Task: find which of 10 crystals that contain molybdenum has a density of states near the Fermi level of 0.155 states/eV per atom, within 0.020 states/eV per atom. The density of states near the Fermi level is calculated for one candidate at a time, with HSE06 in the unnamed plane-wave code.

The table lists the known mean atomic mass of each candidate.

| candidate | mean atomic mass (u) |
|---|---|
| MoB (I4_1/amd) | 53.4 |
| Nb2Mo3 (I4/mmm) | 94.7 |
| MoC (WC type) | 54.0 |
| Pt2Mo (I4/mmm) | 162.0 |
| IrMo (Pmma) | 144.1 |
| NbVMo2 (F-43m) | 83.9 |
| VMoSi4 (C2/m) | 43.2 |
| AlMoO4 (Cmmm) | 31.2 |
| MoSi2 (I4/mmm) | 50.7 |
| MoAs (P6_3/mmc) | 85.4 |

In earlier results for crystals that contain molybdenum, mean atomic mass and density of states near the Fermi level mostly rise together. A higher mean atomic mass points to a higher density of states near the Fermi level. The next candidate is picked on that basis.

We start with MoAs. Result: 0.324 states/eV per atom. The result is above target. We move to a lower mean atomic mass and pick MoSi2 (50.7 u). Result: 0.051 states/eV per atom. A linear estimate puts the target at about 63.9 u in mean atomic mass. The nearest candidate left is MoC, with 54.0 u. Result: 0.153 states/eV per atom. This crystal fits the target 0.155 states/eV per atom. The search ends here, after three runs.